We want to find, among 9 crystals that contain titanium, one with a formation energy of -0.57 eV/atom (within 0.03 eV/atom). Each candidate is calculated in turn using PBE+D3(BJ) in VASP 6.6.1.

Here is the mean nearest-neighbour distance for each candidate, taken from earlier calculations:

```
candidate   structure  mean nearest-neighbour distance (Å)
ZrTiTaNbS8       P2/m                                 2.46
TiMoTe3S         P3m1                                 2.63
TiTeSe          P-3m1                                 2.62
TiWTeSe3         P3m1                                 2.58
Ti2AlPd3I2      I-4m2                                 2.73
Ti2TaSnSe8       P2/m                                 2.58
TiBrCl3            P1                                 2.29
TiSn3Se5S3       P3m1                                 2.62
Ti3ReSe3S5       P3m1                                 2.46
```

In crystals that contain titanium, the mean nearest-neighbour distance and formation energy have tended to move together in earlier results: a larger mean nearest-neighbour distance mostly means a higher formation energy. That guides the search. For the first calculation I took TiTeSe. The result is -0.79 eV/atom. This is too low. Going to a larger mean nearest-neighbour distance leads to Ti2AlPd3I2, at 2.73 Å, which gives -0.56 eV/atom. This crystal matches the target within tolerance, which ends the search.